## Finding the strain along [111] under uniaxial stress that gives SrTiO3 (cubic perovskite) the wanted volume per atom

Which strain along [111] under uniaxial stress gives SrTiO3 (cubic perovskite) a volume per atom of 11.99 Å³, within 0.01 Å³? Calculations with PBEsol in SIESTA will tell us. Our options for the calculation are 0, +0.8, +1.6 and +2.4 %. Any answer has to be one of these.

We start at 0 % and get 11.84 Å³. With the value too low, and given that stretching a crystal usually gives it more volume, the next setting to try is +0.8 %. It gives 11.89 Å³.

From a linear estimate based on the last two runs, the target should be near +2.40 %, so the next run is at +2.4 %, the nearest available, giving 11.99 Å³. Here the result is inside the tolerance, and the search is done after three runs.

Below is every run from the steps above, kept in the order they happened.

```
strain (%)  volume per atom (Å³)
0                          11.84
0.8                        11.89
2.4                        11.99
```